### PtSi (Pnma) and share of Si replaced by Ge: a step-by-step search for a wanted lattice parameter c

This search asks which share of Si replaced by Ge gives PtSi (Pnma) a lattice parameter c of 5.99 Å, with a tolerance of 0.01 Å. The answer comes from a series of calculations with PBE in CP2K. Only 0, 25, 50, 75 and 100 % are available as settings for the runs, and any answer must be chosen from among them.

The first run is made at 100 % and gives a value of 6.20 Å. Since the first run sat at the edge of the available settings and its value was too high, all remaining candidates lie on one side. Of these, 50 % comes next, and it gives 6.11 Å.

The last step went in the right direction but not far enough, so we continue further to 0 %. This gives 5.99 Å. The result lies within the tolerance, which means the search is finished. Reaching 5.99 Å took three runs.